To find the share of Hf replaced by Zr at which Hf4CN3 (R-3m) has a mean nearest-neighbour distance of 2.282 Å (within 0.002 Å), I ran a series of r2SCAN calculations in VASP 6.6.1. Calculations can only be run at the following settings: 0, 37.5, 62.5, 87.5 and 100 %.

At 62.5 %, the calculation gives 2.272 Å. That is too low, and a single run does not show which way to go, so the next run was at 0 %. It gave 2.259 Å.

Reversing the direction, the calculation at 87.5 % yielded 2.281 Å. That is close enough to the target of 2.282 Å, and the search concludes after three runs.